The biaxial strain in the plane normal to [001] at which NbSi2 (P6_222) attains a pressure of −4.6 GPa, within 0.7 GPa, is sought through calculations with PBEsol in the unnamed code. The computed data cover only the settings -0.61, +0.69, +0.83 and +2.39 %.

At −0.61 % the result is 1.8 GPa. It is known that stretching a crystal lowers the pressure in it. As the value obtained so far is too high, +0.83 % is chosen next and yields −2.2 GPa. By a straight line through the two latest runs, the target lies at about +1.69 %, so +2.39 % is next, giving −5.9 GPa. Neither +0.83 % nor +2.39 %, adjacent among the available settings, gives a result within the tolerance of the target value, although the target of −4.6 GPa lies between them. The best available is +2.39 %, at −5.9 GPa. The straight line joining the two results meets the target at about +1.84 %.